Among 11 films that contain titanium, we look for one whose density of states near the Fermi level is 0.63 states/eV per atom, allowing 0.03 states/eV per atom. Each candidate's density of states near the Fermi level is calculated in turn using PBEsol in GPAW 26.7.0.

Earlier calculations provide the mean nearest-neighbour distance for each of the candidates, which we collect in the table below.

| candidate | crystal structure | film | mean nearest-neighbour distance (Å) |
|---|---|---|---|
| Ti2CN(010) | Pmmn | 4.2 Å | 2.0599 |
| Ti2AlSi3(010) | Amm2 | 7.2 Å | 2.5353 |
| Ti5Al3Cu2(110) | – | 10 Å, Cu at the surface | 2.6570 |
| TiTaSi2(11-20) | P-6m2 | 7.3 Å | 2.5840 |
| TiCu2Au(110) | P4/mmm | 6.7 Å | 2.5986 |
| TiPtSi2(010) | Pmn2_1 | 16.4 Å | 2.4992 |
| TiAl(110) | Pmmm | 4.7 Å | 2.6781 |
| TiGa3(100) | I4/mmm | 7.5 Å | 2.6732 |
| YTiGe(100) | P4/nmm | 4.0 Å | 2.6838 |
| Ti2SiGe3(001) | P2/c | 4.3 Å | 2.5435 |
| Ti2NbAl3(10-10) | P-3m1 | 15.6 Å | 2.6560 |

To decide which candidate to try, we rely on earlier results for films that contain titanium, in which those with a larger mean nearest-neighbour distance mostly also have a higher density of states near the Fermi level.

Ti5Al3Cu2(110) is calculated first, and its density of states near the Fermi level is 1.11 states/eV per atom.

The result is too high, so we pick TiPtSi2(010), which has a smaller mean nearest-neighbour distance of 2.4992 Å. Its calculation gives 0.51 states/eV per atom.

Taking the last two results as points on a straight line places the target at a mean nearest-neighbour distance near 2.5308 Å. With 2.5353 Å, Ti2AlSi3(010) is the nearest remaining candidate. It gives 0.64 states/eV per atom.

This crystal satisfies the target of 0.63 states/eV per atom, which ends the search.